Using UPET and PET-MAD-S 1.6, the estimated Vickers hardness of 10 crystals of 5 elements is calculated one candidate at a time until a value of 13.0 GPa within 0.4 GPa is found. Listed below is the mean nearest-neighbour distance of every candidate, as known from earlier calculations.

| candidate | mean nearest-neighbour distance (Å) |
|---|---|
| Al2Ga3InAsN5 (P3) | 1.990 |
| Al2GaIn5Sb2As6 (Pm) | 2.577 |
| AlGa5As3P2N (Pm) | 2.258 |
| Al3Ga2InPN5 (Cm) | 1.968 |
| Al4In2Sb4AsP (Cm) | 2.605 |
| AlGa5As3P2N (Cm) | 2.251 |
| Al4Ga2In2As5N3 (Pm) | 2.135 |
| AlGaIn2Sb2As2 (P-4m2) | 2.611 |
| Al2Ga3In2BP8 (Pm) | 2.294 |
| Al2Ga3InP3N3 (P31m) | 2.074 |

Earlier results for crystals of 5 elements show that those with a larger mean nearest-neighbour distance mostly have a lower estimated Vickers hardness. For crystals of 5 elements, this is used to guide the choice. The search starts with Al4Ga2In2As5N3, which gives 7.1 GPa. A smaller mean nearest-neighbour distance is sought because the last value is too low. The candidate Al2Ga3InAsN5 (1.990 Å) is taken and gives 13.0 GPa. The crystal sought is thereby found, and no further candidates are examined.